## The band gap of crystals that contain tin and the search for a target value

Task: find which of 10 crystals that contain tin has a band gap of 2.834 eV within 0.200 eV, calculating the band gap with HSE03 in VASP for one candidate at a time. All structures had been relaxed with PBEsol first. Already available for all candidates is the mean atomic mass:

\begin{tabular}{lrr}
\hline
candidate & structure & mean atomic mass (u) \\
\hline
HfZnCdSnO6 & R3 & 57.10 \\
GeSnO4 & C2 & 42.56 \\
HfSnPb2O6 & I4mm & 80.76 \\
Ba2TiSnO6 & Fm-3m & 53.72 \\
Si2SnO6 & C2 & 30.10 \\
CdSnO3 & R-3 & 55.82 \\
Si2Ge2Sn & Cm & 64.03 \\
CsRbSnCl6 & F-43m & 61.09 \\
Sn3As2 & Pn-3m & 101.19 \\
BeSnS2 & P-4m2 & 47.96 \\
\hline
\end{tabular}

In earlier results for crystals that contain tin, mean atomic masses and band gaps mostly move in opposite directions, a higher mean atomic mass going with a smaller band gap. This guides the choice.

1. Start with Si2SnO6: 4.922 eV.
2. Too high. Next is Ba2TiSnO6, whose mean atomic mass is higher (53.72 u). Result: 4.223 eV.
3. A straight line through the last two results puts the target at a mean atomic mass of about 100.66 u. Nearest among those left is Sn3As2 (101.19 u), which gives 0.000 eV.
4. By a straight line through the last two results, the target lies at a mean atomic mass of about 69.33 u, so Si2Ge2Sn (64.03 u) is next: 0.641 eV.
5. Below the target, so a lower mean atomic mass is needed: CdSnO3, at 55.82 u, gives 2.470 eV.

After five runs, the search ends without a match for 2.834 eV. By the results and the guiding rule, the mean atomic mass should fall between 53.72 u and 55.82 u. No untried candidate has a mean atomic mass there. The nearest result was that of CdSnO3, at 2.470 eV.